Calculations with MACE-MPA-0 in MACE 0.3.16 are used to find the share of Al replaced by Ga at which Al2O3 (C2/m) has a formation energy of -2.030 eV/atom, within 0.060 eV/atom. Calculations can be performed at 0, 25, 50, 75 and 100 % only.

A first calculation at 50 % gives -2.598 eV/atom.

The result lies below the target. To find the direction, a second run at 25 % is needed, and it gives -2.872 eV/atom.

The last step increased the distance to the target. Switching sides to 100 % gives -2.018 eV/atom.

With this result inside the tolerance, the workflow finishes after three runs.

Exactly -2.030 eV/atom would follow at about 99.0 %, by interpolation between the runs.